Selection among crystals of two elements by phonon-limited resistivity at 300 K

Objective: identify which of 9 crystals of two elements has a phonon-limited resistivity at 300 K of 18.9 μΩ cm, within 0.5 μΩ cm. The phonon-limited resistivity at 300 K is calculated with r2SCAN in the unnamed code, one candidate at a time.

Candidate Drude plasma energies from earlier calculations are tabulated below.

| candidate | Drude plasma energy (eV) |
|---|---|
| YB2 (P6/mmm) | 5.21 |
| Zr3C2 (R-3m) | 3.17 |
| PdPt (P4/mmm) | 7.69 |
| V2C (CdI2 type) | 2.73 |
| PtRu (P4/nmm) | 7.64 |
| SnAs (rock salt) | 8.81 |
| MoB2 (I4_1/amd) | 7.22 |
| Al5Mo (R32) | 4.18 |
| NbNi3 (I4/mmm) | 4.25 |

Guide for crystals of two elements: a higher Drude plasma energy mostly means a lower phonon-limited resistivity at 300 K, according to earlier results. Zr3C2 is calculated first. Its phonon-limited resistivity at 300 K is 22.1 μΩ cm. To bring the value down, a crystal with a higher Drude plasma energy is taken: Al5Mo, at 4.18 eV. Its result is 19.2 μΩ cm. This crystal meets the target of 18.9 μΩ cm within tolerance. The search ends after two runs.